For ScNbO4 (Cmmm) we search for the strain along [100] under uniaxial stress that gives a band gap of 1.96 eV within 0.01 eV. Each run is an LDA calculation in SIESTA 5.4.2. The setup allows runs at -1.6, -0.8, 0, +0.8 and +1.6 % and at nothing in between.

At 0 % the result is 1.99 eV. We are above the target and do not yet know which way to move. So the next run is at +0.8 %, which gives 1.96 eV. The result lies within the tolerance, and we stop the search at this point.